Here the search is over 13 films that contain germanium for a minimum direct gap of 5.3 eV, allowing 0.1 eV. The calculations are done one at a time with r2SCAN in the unnamed plane-wave code.

From earlier calculations, the mean nearest-neighbour distance of each candidate is already known:

```
candidate	crystal structure	film	mean nearest-neighbour distance (Å)
TiGeO4(010)	Cmmm	9.6 Å	1.8767
ZnGeO3(100)	Pnma	7.6 Å	1.8588
MgAg2GeTe4(100)	I-42m	15.8 Å	2.6562
Ge2SnO6(001)	C2/c	5.3 Å	1.7799
Ge3N4(0001)	P6_3/m	7.7 Å	1.7911
Sc2GeTe3Se(010)	Imm2	8.7 Å	2.6963
K2Ge2Pb2O7(10-10)	P-3	10.0 Å	1.9552
SiGeO4(110)	C222_1	5.0 Å	1.6496
Ge2SnTe2S(010)	Cm	8.4 Å	2.5869
Ge2Pb3Te5(11-20)	–	11 Å, Ge at the surface	3.0375
BaLi2GeS4(100)	I-42m	16.7 Å	2.3998
GeSnO4(001)	P2_1/c	7.7 Å	1.8560
Si2GeC(11-20)	P3m1	8.6 Å	2.0480
```

Earlier results for films that contain germanium suggest that a larger mean nearest-neighbour distance usually goes with a smaller minimum direct gap, and we use that to guide the choice. I started with Ge2Pb3Te5(11-20), whose minimum direct gap comes out as 0.2 eV. That falls short, so the next candidate is SiGeO4(110), with a smaller mean nearest-neighbour distance of 1.6496 Å. Its result is 5.2 eV. This crystal matches the target within tolerance, which ends the search.